Searching among crystals of space group P3m1 that contain sulfur for a chosen formation energy

The aim is to find which of 14 crystals of space group P3m1 that contain sulfur has a formation energy of -0.7424 eV/atom, within 0.0200 eV/atom. The formation energy is calculated with PET-OMat-S+D3(BJ) in UPET, one candidate at a time.

For each candidate, the volume per atom has been computed before. The following table lists these values.

```
candidate       volume per atom (Å³)
Si4Se7S                        21.13
Be3HgSeS3                      17.13
Zn6Te2Se3S                     23.94
GaIn3TeSeS2                    27.96
Mg3HgSeS3                      24.03
Be3CdS4                        16.35
Al4Se3S                        23.72
Zn2SeS                         21.05
V2Sn2SeS7                      20.10
AlGa3In4Se6S2                  25.99
AlGaIn2Se3S                    25.87
Ga3InSe2S2                     24.18
Al6Ga2Te2Se3S3                 24.61
Hf2Sn3Se5S5                    23.78
```

In earlier results for crystals of space group P3m1 that contain sulfur, candidates with a larger volume per atom have mostly had a higher formation energy. This is used here to narrow the choice.

Starting with GaIn3TeSeS2, we obtain -0.4903 eV/atom.

As the result exceeds the target, we turn to a crystal with a smaller volume per atom, namely Al4Se3S (23.72 Å³), which yields -0.7076 eV/atom.

To bring the value down toward the target, we move to a smaller volume per atom with Zn2SeS, whose volume per atom is 21.05 Å³. Its result is -0.7509 eV/atom.

This is the crystal the search was looking for, so no further candidates need to be checked.